Finding the strain along [1-100] under uniaxial stress that gives Hf2InC (P6_3/mmc) the density we want

At which strain along [1-100] under uniaxial stress does Hf2InC (P6_3/mmc) reach a density of 11.388 g/cm³, within 0.009 g/cm³? I worked this out with MACE-MPA-0 calculations in MACE. Only -3, -2, -1 and 0 % are available as settings for these runs.

First I tried 0 % and got 11.332 g/cm³. With the current value too low, and given that stretching a crystal usually lowers its density, the sensible next step was -2 %. It produced 11.451 g/cm³.

Going by a straight line through the last two points, about -0.9 % should hit the target. The nearest setting, -1 %, gave 11.392 g/cm³. This lands close enough to the target of 11.388 g/cm³, and the search ended after three runs.